Question: which of 10 crystals that contain oxygen has a mean nearest-neighbour distance of 2.169 Å, within 0.010 Å? We calculate the mean nearest-neighbour distance with rigid-ion Morse in LAMMPS, one candidate at a time.

Each candidate with its mean atomic mass, which we already have:

```
candidate  structure  mean atomic mass (u)
BaSc2ZrO6     P4/mmm                 41.45
SiO2             R32                 20.03
LiFeO2      I4_1/amd                 23.70
ZrSiSn2O8         Cm                 40.39
Ba4ZrO6         R-3c                 66.96
ZrTiO4          Pnc2                 33.85
TiZnO3        I4/mcm                 32.25
Zr2TiO6         Immm                 36.26
Mg2SnO4        P-3m1                 33.05
SiGe2SnO8         Pm                 35.00
```

The choice is guided by earlier results for crystals that contain oxygen, in which a higher mean atomic mass mostly meant a larger mean nearest-neighbour distance.

We start with LiFeO2, which gives 1.993 Å.

The value falls short. A higher mean atomic mass should help, so ZrTiO4, at 33.85 u. It gives 1.939 Å.

The result for ZrTiO4 moved away from the target, against the rule of thumb. So the mean atomic mass is not all that counts. The search goes on. Since that is too low, we pick a crystal with a higher mean atomic mass, namely ZrSiSn2O8 at 40.39 u. It gives 1.796 Å.

ZrSiSn2O8 went the wrong way, against the rule of thumb. The mean atomic mass does not decide everything. We continue. Since that is too low, we pick a crystal with a higher mean atomic mass, namely Ba4ZrO6 at 66.96 u. It gives 2.346 Å.

Since that is too high, we pick a crystal with a lower mean atomic mass, namely BaSc2ZrO6 at 41.45 u. It gives 2.171 Å.

This is the crystal that was sought, with a value matching 2.169 Å.